Finding the biaxial strain in the (0001) plane that gives LuYO3 (P3m1) its wanted mean nearest-neighbour distance

The task: find the biaxial strain in the (0001) plane that gives LuYO3 (P3m1) a mean nearest-neighbour distance of 2.302 Å, within 0.004 Å. We use LAK in VASP 6.6.1. The available runs use -3, -1.5, 0, +1.5 and +3 %, and nothing lies in between.

A first run at 0 % returns 2.262 Å.

The current result is too low. Since stretching a crystal usually moves its atoms apart, the next run moves to +3 %, which gives 2.301 Å. With this value inside the tolerance, no further run is needed.